At which share of Ni replaced by Ag does MgNiSb (half-Heusler) attain a density of states near the Fermi level of 0.493 states/eV per atom, within a tolerance of 0.020 states/eV per atom? Calculations with LDA in GPAW are used to answer this. Runs can be carried out at 0, 50, 75 and 100 % only.

An initial calculation at 50 % yields 0.274 states/eV per atom. As the value is too low and its dependence on the setting is not yet known, the next run is made at 75 %, with the result 0.229 states/eV per atom. Reversing the direction of the search, the next run is made at 0 %. It gives 0.483 states/eV per atom. The result matches the target within the tolerance, and the workflow stops after three runs.